Using RPBE in GPAW 26.7.0, the effective electron mass is calculated for candidates from a set of 9 crystals that contain oxygen, one after another, until one reaches 0.365 mₑ within 0.030 mₑ. The table below lists the band gap of each candidate, taken from earlier calculations.

```
candidate                  band gap (eV)
ZrAlAg2BO6 (R3m)                   0.999
TiGeO3 (cubic perovskite)          1.962
AlGaIn2O6 (P-6m2)                  1.501
LaScAl2O6 (Fm-3m)                  1.736
Ba2TiSnO6 (Fm-3m)                  2.496
SrTiO3 (cubic perovskite)          1.833
TiO2 (Fd-3m)                       3.212
MgTiO3 (cubic perovskite)          1.679
ZrHf3O8 (P-4m2)                    4.324
```

For crystals that contain oxygen, earlier results show a general trend: where the band gap is larger, the effective electron mass is mostly larger. This trend guides the choice.

The search begins with SrTiO3, and the calculation gives 0.609 mₑ. Since the result is above the target, a crystal with a smaller band gap is chosen next. This is ZrAlAg2BO6, whose band gap is 0.999 eV, and its result is 0.379 mₑ. This is close enough to the target of 0.365 mₑ, and the search among the crystals ends here.